The target is a minimum direct gap of 0.37 eV ± 0.01 eV for Ga5SbAs2P2 (I-4m2). The required biaxial strain in the (001) plane is found from optB88-vdW runs in CP2K 2026.2. Geometries come from an earlier relaxation with PBEsol. The accessible settings are restricted to 0, +1.2, +2.4 and +3.6 %.

We begin at 0 % and obtain 0.41 eV. The opening run at an extreme setting came out too high, which leaves settings on one side only. At +2.4 %, the value is 0.33 eV. The linear estimate is about +1.2 %. Its nearest available setting, +1.2 %, returns 0.37 eV. This is within tolerance, and the search ends.